## Tuning the mean nearest-neighbour distance of GaInSbAs (Pmm2) by biaxial strain in the (010) plane

At which biaxial strain in the (010) plane does the mean nearest-neighbour distance of GaInSbAs (Pmm2) come to 2.563 Å, within 0.002 Å? The question is addressed by calculations with PBEsol+D3(BJ), carried out in GPAW 26.7.0. Because the runs were restricted to -1.5, -0.75, 0, +0.75 and +1.5 %, intermediate settings are not considered here.

The search begins at 0 %, where the result is 2.555 Å. Given that stretching a crystal usually moves its atoms apart, and that the present value is too low, the setting +0.75 % follows. Its result is 2.564 Å. That value is acceptable, and the search is complete.